In search of the right strain along [0001] under uniaxial stress: the mean nearest-neighbour distance of Nb2Mo2CN3 (P3m1)

At which strain along [0001] under uniaxial stress does the mean nearest-neighbour distance of Nb2Mo2CN3 (P3m1) reach 2.1853 Å, within 0.0010 Å? Calculations with MACE-MPA-0 in MACE are used to answer this question. Calculations are available only at the following settings: -2.4, -1.2, 0, +1.2 and +2.4 %.

The search begins at 0 %, where the result is 2.1951 Å. It is well established that stretching a crystal usually moves its atoms apart. As the current result was too high, the setting -1.2 % was the sensible next choice, and it returned 2.1900 Å. A straight line through the last two runs reaches the target at about -2.3 %. The nearest available setting is -2.4 %, which gives 2.1855 Å. The result falls within the tolerance, which concludes the search.

All runs mentioned in the preceding account appear in the table below, listed in the order in which they were performed.

```
strain (%)  mean nearest-neighbour distance (Å)
0                                        2.1951
-1.2                                     2.1900
-2.4                                     2.1855
```